Which of 11 crystals of four elements has a band gap of 1.1 eV, within 0.2 eV? The band gap is calculated for one candidate at a time, with evGW@r2SCAN in VASP. All geometries had been relaxed with PBEsol prior to the calculations reported here.

The candidates and their known values of the mean atomic mass are given below.

| candidate | structure | mean atomic mass (u) |
|---|---|---|
| Mg2ZnPbTe4 | Cm | 104 |
| Al2Ag2SO3 | C2 | 44 |
| ZnBeTeSe | P3m1 | 70 |
| Sc2TaNbO8 | Immm | 41 |
| ZnCdTeSe | P3m1 | 96 |
| AlGaAsP | Pmm2 | 51 |
| MgCdTeSe | P3m1 | 86 |
| LiIn3Sb2Te2 | P-4m2 | 106 |
| Sr2ZrSnO6 | Pmm2 | 48 |
| Al2Ag2S3O | C2 | 48 |
| Ba2ZrSnO6 | P4/mmm | 58 |

For crystals of four elements, earlier results suggest that the mean atomic mass and the band gap tend to move in opposite directions. Candidates with a higher mean atomic mass are therefore expected to have a smaller band gap.

For Ba2ZrSnO6, the first candidate, the calculated band gap is 6.0 eV. To bring the value down, the search moves to a higher mean atomic mass. With 106 u, LiIn3Sb2Te2 is chosen, and it gives 1.1 eV. The result is close enough to 1.1 eV, so this crystal is the one the search was looking for.